Our task concerns ZrTiPb2O6 (P4mm). We look for the biaxial strain in the (001) plane at which its minimum direct gap is 2.41 eV, within 0.02 eV. The calculations use PBE and run in Quantum ESPRESSO. Keep in mind that only a few settings are available. They are 0, +0.5, +1 and +1.5 %.

At 0 %, the first calculation yields 2.56 eV. The first run sat at one end of the range of settings, and its result came out too high. That leaves settings on one side only. The next run, at +0.5 %, gives 2.40 eV. We have hit the target within the tolerance. The search is over.